Using optB88-vdW in SIESTA, the effective electron mass is calculated for one candidate after another, in order to find which of 8 crystals of 5 elements reaches 0.329 mₑ within 0.020 mₑ. The crystal structures had been relaxed with PBEsol before these calculations. For each candidate, the band gap has already been calculated. The values are as follows.

```
candidate      structure  band gap (eV)
BaSrHfTiO6        P4/mmm            2.4
MgAlIn3CdO8          R3m            1.7
Ba4AlGa3Si4H4       P3m1            0.5
Y2ScAl2GaN6           C2            1.1
K2BiPCO7          P2_1/m            3.9
BaSrZrTiO6          Pmmm            2.3
YScGaInN4            R3m            1.0
MgGa3InCdO8          R3m            2.0
```

Since earlier results for crystals of 5 elements show that a larger band gap mostly accompanies a larger effective electron mass, this relation serves as a guide in choosing among the candidates.

1. The search begins with Y2ScAl2GaN6. Its effective electron mass is calculated to be 0.380 mₑ.
2. To lower the result, the search moves to a smaller band gap: YScGaInN4, with 1.0 eV, gives 0.343 mₑ.

This crystal therefore satisfies the condition, and the search ends after two runs.